This memo reports a search for the strain along [001] under uniaxial stress at which ScTaO4 (P2/c) has a volume per atom of 11.90 Å³, to within 0.01 Å³. All runs use PBE in VASP 6.6.1. Only the following settings can be checked: -1.5, 0, +1.5 and +3 %.

The first run, at +3 %, gives 12.11 Å³. The value so far is too high. Since stretching a crystal usually gives it more volume, the next run moves to 0 %, which gives 11.97 Å³. A straight line through the last two runs reaches the target at about -1.5 %. The nearest available setting is -1.5 %, which gives 11.90 Å³. That is within tolerance of the target, so the search stops here.